At what biaxial strain in the (10-10) plane does the in-plane stress of Ru (hcp) come to −12.199 GPa, to within 1.000 GPa? I looked for it with PBEsol, run in VASP. At the moment the only settings I can compute are -1.5, -0.75, +0.75 and +1.5 %.

Starting at +0.75 %, I got 5.396 GPa. Right now the value is too high. Since more stretching needs more tensile stress, I moved to −0.75 %. The value there is −5.828 GPa. A linear estimate through the last two runs points to about −1.60 %. −1.5 % is the nearest setting available, and it gives −12.058 GPa. This is close enough to −12.199 GPa. The search ends after three runs.

I have put every run in the table below, in order.

| strain (%) | in-plane stress (GPa) |
|---|---|
| 0.75 | 5.396 |
| −0.75 | −5.828 |
| −1.5 | −12.058 |